## Picking a crystal from the crystals that contain nitrogen by its band gap

I am searching 14 crystals that contain nitrogen for a band gap of 2.093 eV, within 0.100 eV, calculating one candidate at a time with AM05 in VASP 6.6.1. All geometries come from an earlier relaxation with PBE.

I list the known mean atomic mass of every candidate here:

| candidate | mean atomic mass (u) |
|---|---|
| WMoN2 (C2/c) | 77 |
| Sc2Si3N4O3 (P-42_1m) | 23 |
| HfMoN2 (P-6m2) | 76 |
| WMoN2 (Cm) | 77 |
| Sc4GaN5 (R-3m) | 32 |
| Y3Sc2Al6InN12 (P31m) | 33 |
| ScGaN2 (P3m1) | 36 |
| AlN (rock salt) | 20 |
| Y2Si3N4O3 (P-42_1m) | 31 |
| CsW2N6 (Fd-3m) | 65 |
| Ni3N (P6_322) | 48 |
| ZnGeN2 (R3m) | 42 |
| ZrRuN2 (R-3m) | 55 |
| Ge2SiN4 (I-42d) | 33 |

Among crystals that contain nitrogen, a higher mean atomic mass has mostly gone with a smaller band gap in earlier results, so I let that guide the choice.

I started with Ni3N and got 0.000 eV. Below target. Next candidate: AlN, mean atomic mass 20 u, which is lower. It gives 4.349 eV. A straight line through the last two results puts the target at a mean atomic mass of about 35 u. Among those left, ScGaN2 comes nearest (36 u), and it gives 2.094 eV. This is within tolerance, so the search ends here after three runs.